Search among films with (11-20) faces for a target ionisation energy

This search goes through 14 films with (11-20) faces to find an ionisation energy of 4.97 eV within 0.07 eV. The calculations use rev-vdW-DF2 in CP2K, one candidate at a time. All crystal structures had previously been relaxed using PBE.

We list the band gap of the candidates in the table below. The values are taken from earlier calculations.

| candidate | crystal structure | film | band gap (eV) |
|---|---|---|---|
| Ge5Sn(11-20) | P3m1 | 8.4 Å, H-capped | 0.675 |
| HfSiC2(11-20) | R3m | 9.9 Å | 0.756 |
| Cd3TeS2(11-20) | P-3m1 | 4.0 Å | 1.982 |
| Ga4InAs2P3(11-20) | R3m | 6.0 Å | 0.499 |
| SrIn2P2(11-20) | P6_3/mmc | 8.3 Å | 0.349 |
| InAuTeSe(11-20) | R3m | 6.8 Å | 0.235 |
| Al2Ga2Sb3As(11-20) | R3m | 10.8 Å | 0.623 |
| ScAl2InN4(11-20) | R-3m | 6.2 Å | 0.166 |
| SnGeSiC(11-20) | P3m1 | 3.7 Å | 0.688 |
| SiGe2Sn(11-20) | P3m1 | 4.2 Å, H-capped | 2.410 |
| Zn4CdSe5(11-20) | R3m | 8.2 Å | 1.582 |
| AlBN2(11-20) | R3m | 4.3 Å | 0.967 |
| TaSiC2(11-20) | R3m | 6.4 Å | 0.204 |
| AlInAsP(11-20) | P3m1 | 10.3 Å | 1.112 |

Among films with (11-20) faces, a larger band gap mostly goes with a higher ionisation energy. This is known from earlier results. We use it to choose the next candidate. The first calculation, for SrIn2P2(11-20), gives 3.84 eV. The value lies below the target. The next choice is Zn4CdSe5(11-20), with a larger band gap of 1.582 eV. It gives 5.86 eV. A linear estimate from the last two results places the target near a band gap of 1.039 eV. The closest remaining candidate is AlBN2(11-20), at 0.967 eV, which gives 4.96 eV. The result agrees with the target of 4.97 eV within the tolerance. This crystal is the one looked for.